Which of these 9 crystals of space group Pa-3 reaches a volume per atom of 28.5 Å³, to within 0.7 Å³? Candidates were calculated one by one, PET-OMat-S+D3(BJ) in UPET 0.3.1.

Candidates with their known mean atomic mass:

| candidate | mean atomic mass (u) |
|---|---|
| MgF2 | 21 |
| MgTe2 | 93 |
| AlAs | 51 |
| LuHO2 | 52 |
| ScHO2 | 19 |
| AlHO2 | 15 |
| ZnO2 | 32 |
| InAs | 95 |
| InHO2 | 37 |

In crystals of space group Pa-3, the mean atomic mass and volume per atom have mostly moved together in earlier results: a higher mean atomic mass, a larger volume per atom. That is used to pick the next candidate.

AlAs first: 20.8 Å³. Below target, so the next candidate has a higher mean atomic mass: MgTe2 at 93 u. It gives 28.4 Å³. That is close enough to 28.5 Å³ to be within the tolerance, so this crystal is the one sought.